Looking for the strain along [100] under uniaxial stress that gives Ta2NbVO10 (Pm) a minimum direct gap of 1.954 eV (within 0.005 eV). Using r2SCAN in GPAW. The available settings are 0, +1, +2 and +3 %. Nothing in between can be run.

Started at 0 %. Result: 1.894 eV.
Too low at the first run, which sat at the edge of the settings. So we can only go one way. The next run uses +1 %. Result: 1.922 eV.
From a straight line through the last two results: about +2.1 %. Nearest setting, +2 %, gives 1.955 eV.
+2 % works. Value 1.955 eV, on target. Three runs in all.